Finding a crystal with a specified minimum direct gap among crystals that contain zinc

We screen 11 crystals that contain zinc for a minimum direct gap of 3.589 eV, with a tolerance of 0.100 eV. Each calculation uses r2SCAN in VASP and treats a single candidate. Before computing these properties, we relaxed each structure with LDA.

The table below lists the known mean atomic mass of each candidate.

```
candidate	mean atomic mass (u)
ZnCd2SeS2 (Cm)	72.22
MgZnTe2 (P3m1)	86.22
MgZnSi2O6 (R3)	24.18
MgZnSe2 (P3m1)	61.91
Zn4Si3GeN8 (P-4)	33.15
Zn4Si3GeP8 (P-4)	41.64
ZnCd6S7 (I-4m2)	68.88
Zn4Si3GeAs8 (P-4)	63.61
ZnS (P6_3mc)	48.72
Mg2ZnO3 (P-3m1)	27.00
Zn4Si3GeSb8 (P-4)	87.03
```

Among crystals that contain zinc, those with a higher mean atomic mass mostly have a smaller minimum direct gap, according to earlier results. The search uses this trend.

The first candidate is MgZnTe2. Its minimum direct gap comes out as 2.045 eV.

The result is too low. We therefore pick a crystal with a lower mean atomic mass: Zn4Si3GeAs8, at 63.61 u. It gives 1.260 eV.

Zn4Si3GeAs8 does not follow the trend. Its result moves away from the target, so the mean atomic mass is not the sole guide. The search goes on. Since the value is below the target, we try Mg2ZnO3, with a lower mean atomic mass of 27.00 u. This gives 4.196 eV.

A straight line through the last two results puts the target at a mean atomic mass of about 34.57 u. Among the remaining candidates, Zn4Si3GeN8 comes nearest, at 33.15 u. It gives 3.593 eV.

The target, 3.589 eV, is thus met by this crystal. In total the search took four runs.